Among 16 crystals of three elements, we seek one with a mean nearest-neighbour distance of 2.995 Å (within 0.050 Å). Candidates are calculated singly, with PBEsol in VASP, until one meets this.

The table below gives the mean atomic mass of each candidate, which is known in advance.

```
candidate,mean atomic mass (u)
RuSi3O8 (Immm),26
MgAuF3 (cubic perovskite),56
VWO4 (Cmmm),50
SrNi2Ag3 (P6/mmm),88
Ir3Ru4Re (P3m1),146
Ta3B3N8 (P-6),49
GeSn3C2 (Cmc2_1),75
ScTaC2 (Pmmn),62
ZnCu5O6 (P-3m1),40
Ti2AlO4 (spinel),27
GaPd5As (P4/mmm),97
ScNbPb4 (I422),161
Rb2PbCl6 (Fm-3m),66
Pb2TeSe (P-4m2),155
NaMoO3 (R-3c),33
ScRuP (P-62m),59
```

Among crystals of three elements, a higher mean atomic mass has mostly gone together with a larger mean nearest-neighbour distance in earlier results, and this is used to choose among the candidates.

For the first candidate, GeSn3C2, the mean nearest-neighbour distance comes out at 2.263 Å. Since the value falls short of the target, the next candidate should have a higher mean atomic mass. This is Ir3Ru4Re, at 146 u, which yields 2.643 Å. The result is below the target. We therefore move to a higher mean atomic mass and take ScNbPb4 (161 u), which gives 2.993 Å. Since this agrees with 2.995 Å, the crystal sought has been found, after three runs.